The aim is to find which of 11 crystals that contain selenium has an effective hole mass of 0.24 mₑ, within 0.04 mₑ. The effective hole mass is calculated for one candidate at a time with PBEsol in VASP. The table below lists the band gap of each candidate, taken from earlier calculations.

\begin{tabular}{lrr}
\hline
candidate & structure & band gap (eV) \\
\hline
CsNaMgSe2 & P-4m2 & 1.4 \\
Mg2Pb2SeS3 & P3m1 & 1.5 \\
Mg2Cd4SeS5 & P3m1 & 0.9 \\
ZrHf3Se8 & I-42m & 0.6 \\
Mg5Se4S & Immm & 1.8 \\
Al2CuAgSe4 & I-4 & 0.9 \\
Zn5Te4Se & I-4m2 & 1.1 \\
Mg2HgTe2Se & I-4m2 & 0.7 \\
HfHg2Se4 & I-4 & 1.0 \\
Cd5Te4Se & Imm2 & 0.5 \\
Mg2Pb3SeS4 & Imm2 & 0.7 \\
\hline
\end{tabular}

Earlier results for crystals that contain selenium show that those with a larger band gap mostly have a larger effective hole mass. This was used to guide the choice.

Al2CuAgSe4 is calculated first. Its effective hole mass is 0.34 mₑ. Because the result is too high, Mg2HgTe2Se is calculated next, as its band gap of 0.7 eV is smaller. It gives 0.23 mₑ. With this result the search is complete: this crystal is the one required.